## Finding the biaxial strain in the (100) plane that gives WMo2 (Fmmm) the wanted volume per atom

The task is to find the biaxial strain in the (100) plane at which the volume per atom of WMo2 (Fmmm) reaches 16.058 Å³, within 0.020 Å³. We answer this with CHGNet 0.3.0 calculations in the chgnet package. Calculations are limited to this set: -2, -1, 0, +1 and +2 %.

The first run, at −2 %, gives 15.863 Å³.

A value that is too low has to be corrected, and because stretching a crystal usually gives it more volume, the correction means going to −1 %. That run gives 15.965 Å³.

The linear estimate from the last two runs is about −0.1 %. At 0 %, the nearest available setting, we get 16.050 Å³.

This is within the tolerance of the target, so the search stops here.

Below is the full list of runs, kept in the order in which they were made.

| strain (%) | volume per atom (Å³) |
|---|---|
| −2 | 15.863 |
| −1 | 15.965 |
| 0 | 16.050 |